This search covers 12 crystals that contain titanium. The target is a formation energy of -1.8981 eV/atom, within 0.1000 eV/atom. MACE-MPA-0 calculations in MACE 0.3.16 are run for one candidate at a time. Earlier calculations give the volume per atom for every candidate. The following table lists them.

| candidate | volume per atom (Å³) |
|---|---|
| Zr3TiO8 (Pmmm) | 10.95 |
| TiGe (P6_3/mmc) | 21.68 |
| Ba2TiTaO6 (Fm-3m) | 13.76 |
| BaSrHfTiO6 (P4_2/mmc) | 13.60 |
| Mg2HfTiO6 (Fm-3m) | 12.38 |
| Sc6TiTe2 (P-62m) | 23.34 |
| Ti3CoSi4 (Pm) | 13.88 |
| TiIrO3 (R3c) | 10.61 |
| Ca2TiRuO6 (I4/m) | 11.70 |
| Hf2TiTaN4 (P2/m) | 10.94 |
| Ti2O3 (Pnma) | 9.14 |
| TiAl3 (Pmm2) | 16.12 |

Among crystals that contain titanium, a larger volume per atom mostly goes with a higher formation energy. The search uses this rule to choose the next candidate.

First, Hf2TiTaN4 is calculated. The result is -1.5905 eV/atom. The value is above the target. The next candidate needs a smaller volume per atom. Ti2O3 has 9.14 Å³ and gives -2.9489 eV/atom. A straight line through the last two results puts the target at a volume per atom of about 10.53 Å³. Of the crystals left, TiIrO3 comes nearest with 10.61 Å³, and it gives -1.8677 eV/atom. The tolerance is met by this crystal. The search took three runs in total.